### Tuning the mean nearest-neighbour distance of CsNaCl2 (R-3m) by biaxial strain in the (0001) plane

This section determines the biaxial strain in the (0001) plane at which the mean nearest-neighbour distance of CsNaCl2 (R-3m) reaches 3.07 Å, within 0.01 Å, using PBE calculations in VASP 6.6.1. Calculations are available only at the settings -1.5, 0, +1.5 and +3 %.

Starting at 0 %, the calculation returns 3.09 Å. It is known that stretching a crystal usually moves its atoms apart. As the result so far is too high, the search moves to -1.5 %, where the value is 3.07 Å. The result therefore matches the target of 3.07 Å within the tolerance, and no further runs are needed.